## Searching crystals of space group I4/mmm for a wanted minimum direct gap

Problem: which of 13 crystals of space group I4/mmm has a minimum direct gap of 3.50 eV, to within 0.10 eV? We calculate the minimum direct gap with TPSS in VASP 6.6.1, one candidate at a time. The table lists the mean atomic mass of the candidates, which is known in advance.

```
candidate,mean atomic mass (u)
Ca2ZnN2,34.71
Mg3SeS2,36.00
Sr2ZnN2,53.73
Ca2GeO4,30.97
CsAgO,85.59
Ba2BeN2,62.34
Ba2ZnN2,73.61
SrC2,37.21
Sc2GaN3,33.61
Al2GaN3,27.62
Pb3SeS2,127.45
RbAgO,69.78
Ta2O5,63.13
```

What we know from crystals of space group I4/mmm is that a higher mean atomic mass tends to come with a smaller minimum direct gap. The choice of candidates follows from this.

The first calculation, for Pb3SeS2, gives 0.40 eV. The result is below target, so Sr2ZnN2, with a lower mean atomic mass of 53.73 u, is next. It gives 0.75 eV. As the value falls short of the target, the next candidate is chosen with a lower mean atomic mass. This is Ca2GeO4 (30.97 u), which yields 3.57 eV. The answer is Ca2GeO4: its result, 3.57 eV, meets the target. In total, three runs were needed.